The aim is to find, among 11 crystals that contain yttrium, a crystal whose effective hole mass is within 0.1 mₑ of 0.6 mₑ. Each candidate is calculated in turn with SCAN in VASP 6.6.1. Prior to these calculations, the structures were relaxed with PBEsol.

Previously calculated band gaps of the candidates are given in the table below.

| candidate | band gap (eV) |
|---|---|
| Y2GaInO6 (P-6m2) | 2.8 |
| YTaO4 (P2/c) | 4.5 |
| YScGaN3 (P3m1) | 1.2 |
| YScN2 (R-3m) | 0.4 |
| Y2TaNbO8 (P-1) | 4.0 |
| YNbO4 (P2/c) | 3.8 |
| Y2ScGaN4 (R3m) | 1.0 |
| YAlGaBiO6 (R3) | 3.2 |
| LaYTe3 (P3m1) | 1.0 |
| Y2Ge2Te5 (P-3m1) | 0.9 |
| La3Y3TaNbO14 (P1) | 3.6 |

Previous results for crystals that contain yttrium link a larger band gap mostly to a larger effective hole mass, and the choice is based on this.

The search begins with Y2Ge2Te5, with an effective hole mass of 0.4 mₑ. A larger band gap should raise the result, so YScGaN3 (1.2 eV) is calculated next, giving 0.7 mₑ. The search therefore ends here, with this crystal as the one sought.